Density of states near the Fermi level of films that contain iron: selection of a candidate

Which of 16 films that contain iron has a density of states near the Fermi level of 0.590 states/eV per atom, within 0.020 states/eV per atom? Candidates are calculated one at a time with PBEsol in GPAW. Earlier calculations provide the mean nearest-neighbour distance for all candidates, as listed below.

```
candidate       crystal structure                     film  mean nearest-neighbour distance (Å)
Fe3Sn(110)                  Fm-3m                    4.2 Å                                 2.47
FeCoB(110)                   Fmmm                    5.3 Å                                 2.04
CrFeTe2(10-10)              P-3m1                    6.9 Å                                 2.58
FeB(001)                     Pnma                    5.9 Å                                 1.89
FeCo(110)               CsCl type                    9.9 Å                                 2.40
FeNiB2(010)                Pmc2_1                    3.9 Å                                 1.86
FeSiGe(010)                  Ima2                    5.7 Å                                 2.29
Fe3Ni(010)                   Cmmm                    3.9 Å                                 2.39
Fe2NiPt(110)                 Pmmm                    6.4 Å                                 2.49
Fe2CoRh(110)               P4/mmm                    4.1 Å                                 2.38
FeSe(10-10)                     –  10 Å, Se at the surface                                 2.44
Zr2Fe3Rh5(110)                  –  10 Å, Zr at the surface                                 2.57
FeCoPd(110)                  I4mm                    9.7 Å                                 2.41
AlFeCoNi(110)                P4mm                    4.1 Å                                 2.35
VAlFeCo(110)                F-43m                    6.0 Å                                 2.39
FePdSi4(11-20)               R-3m                    5.6 Å                                 2.30
```

The choice was guided by earlier results for films that contain iron, in which a larger mean nearest-neighbour distance mostly comes with a higher density of states near the Fermi level.

The search begins with FeSe(10-10), which gives 1.108 states/eV per atom. Since the value is too high, the next candidate should have a smaller mean nearest-neighbour distance. FeB(001) (1.89 Å) is chosen and gives 0.600 states/eV per atom. This crystal is therefore the one that was looked for.